Here we want to know what strain along [0001] under uniaxial stress brings the volume per atom of MgZnO2 (R-3m) to 10.02 Å³, within a tolerance of 0.02 Å³. Each step is a calculation with MACE-MPA-0 using MACE. Keep in mind that runs can only be done at the following settings: 0, +1.5, +3 and +4.5 %.

To begin, a run at 0 % yields 9.90 Å³. So far the value is too low. Since stretching a crystal usually gives it more volume, the next setting should lie on the side this points to, so we try +3 %. It gives 10.07 Å³.

Using a straight line through the two latest results, the estimate is about +2.1 %. The closest setting we can use is +1.5 %, and it yields 9.98 Å³. At the end we have to accept that no setting fits. The target, 10.02 Å³, falls between the results for the neighbouring settings +1.5 % and +3 %, and neither is within the tolerance. Closest is +1.5 %, at 9.98 Å³. If we join the two results with a straight line, it crosses the target at about +2.2 %.